Which of 14 crystals that contain lead has a formation energy of −1.7220 eV/atom, within 0.1000 eV/atom? To answer this, the candidates are calculated one at a time with PBEsol in VASP. The table below lists the volume per atom of each candidate. These values come from earlier calculations.

```
candidate          structure  volume per atom (Å³)
VSnPbC                  P3m1                 20.20
Ba2TiPbO6               Amm2                 14.52
ZnPb4Te3S2              C2/m                 28.86
MgAu2Sn2Pb               R3m                 24.24
GePbO4                I4_1md                 11.79
Sr2RuPbO6             P4/mmm                 13.80
Pb5TeSe4                R-3m                 29.35
Sn4PbTe4Se            I4/mmm                 30.54
Pb4SeS3                Pm-3m                 26.48
HgPbTe2               P6_3mc                 39.78
PbTiO3      cubic perovskite                 12.06
GePbC                  P-3m1                 20.11
CsLaPb2O6             P4/mmm                 15.51
LuFe2Pb2              I4/mmm                 20.36
```

Earlier work on crystals that contain lead gives a rule. A larger volume per atom mostly means a higher formation energy. The search follows this rule.

The first candidate is Ba2TiPbO6. Its formation energy comes out as −2.4837 eV/atom.

This falls short of the target. The next crystal, VSnPbC, has a larger volume per atom of 20.20 Å³. Its result is 0.7769 eV/atom.

On a straight line through the last two points, the target lies at a volume per atom of about 15.85 Å³. CsLaPb2O6, with 15.51 Å³, is nearest among those left. Its result is −1.6668 eV/atom.

The value is close enough to −1.7220 eV/atom. This crystal is therefore the answer.